Among 14 films with (010) faces, I looked for one with an ionisation energy of 3.73 eV, within 0.10 eV, calculating the ionisation energy with PBE in VASP 6.6.1 for one candidate at a time.

For each candidate, the band gap has been calculated previously and is given in the following table.

| candidate | crystal structure | film | band gap (eV) |
|---|---|---|---|
| Al2O3(010) | Pnnm | 14.6 Å | 3.210 |
| Ga3AlAs4(010) | Cm | 8.1 Å | 1.421 |
| CaMgC4(010) | Cm | 3.7 Å | 3.222 |
| LuTaO4(010) | Pc | 15.3 Å | 3.785 |
| AlGa2Sb2As(010) | Imm2 | 8.6 Å | 0.749 |
| AlGa3As2P2(010) | Cm | 9.9 Å | 0.914 |
| ZrO2(010) | P2_1/c | 5.2 Å | 2.147 |
| Al2GaAs2P(010) | Imm2 | 12.0 Å | 1.141 |
| Sc2TiSiO7(010) | Cm | 8.8 Å | 3.798 |
| Na4VSbAs4(010) | I222 | 7.0 Å | 0.292 |
| In4As2PN(010) | Cm | 4.1 Å | 1.600 |
| SiGeSn(010) | Cm | 8.4 Å, H-capped | 1.139 |
| Ga2InN3(010) | Imm2 | 20.0 Å | 0.717 |
| CsRbAu2Se2(010) | Amm2 | 3.6 Å | 1.315 |

For films with (010) faces, earlier results indicate that the ionisation energy is mostly higher where the band gap is larger. The choice of candidates followed this. For In4As2PN(010), the first candidate, the result was 5.36 eV. This value is too high. A smaller band gap was called for, so I chose Na4VSbAs4(010), at 0.292 eV, which gave 3.75 eV. The search can stop here, as this crystal matches the target value, 3.73 eV.